Target density of K3CO3F (R-3c): determination of the biaxial strain in the (10-10) plane

Target: a density of 2.35 g/cm³ for K3CO3F (R-3c), within 0.01 g/cm³, set by biaxial strain in the (10-10) plane. Runs use MACE-MPA-0 in MACE 0.3.16. Calculations are available only at -2, -1, 0, +1 and +2 %.

The search begins at 0 %, giving 2.38 g/cm³.

The current value is too high. It is known that stretching a crystal usually lowers its density, so the search moves to +1 % and obtains 2.35 g/cm³.

The target 2.35 g/cm³ is met within the tolerance, which ends the search after two runs.